Finding the biaxial strain in the (100) plane that gives ScGaN2 (P4/mmm) the wanted density

Using PBEsol in VASP, I search for the biaxial strain in the (100) plane at which the density of ScGaN2 (P4/mmm) equals 5.640 g/cm³, within 0.008 g/cm³. I can only run the calculation at the following settings: -0.5, 0, +0.5 and +1 %.

At -0.5 % the calculation gives 5.700 g/cm³.

My result is too high at this point. Since stretching a crystal usually lowers its density, the next setting should be +0.5 %. It gives 5.615 g/cm³.

Fitting a straight line through the two latest runs, I estimate +0.21 %. At 0 %, the closest setting available, the value is 5.657 g/cm³.

The search ends without a match. 0 % and +0.5 % are neighbouring settings whose results bracket 5.640 g/cm³, yet both miss the tolerance. I report 0 % as the closest, at 5.657 g/cm³, and a linear interpolation puts the target near +0.20 %.

For reference, here are all the runs from this section, in the order I carried them out.

```
strain (%)  density (g/cm³)
-0.5                  5.700
0.5                   5.615
0                     5.657
```